Using r2SCAN in VASP, we search for the pressure that gives LaAuGe (P6_3mc) a change in volume per atom of -0.6 %, within 0.1 %. At settings other than 0.5, 1, 1.5 and 2 GPa, no runs could be done.

The search begins at 2 GPa, and the result there is -2.3 %. With the first run at the limit of the range and its value too low, only the settings on the far side were left to try. 1.5 GPa came next and gave -1.8 %. The last two runs give a linear estimate of about 0.30 GPa. The nearest setting to this is 0.5 GPa, where the result is -0.6 %. The difference from the target is within the tolerance, and the search was complete after three runs.

The following table gives every run from this section in the order of calculation.

| pressure (GPa) | change in volume (%) |
|---|---|
| 2 | -2.3 |
| 1.5 | -1.8 |
| 0.5 | -0.6 |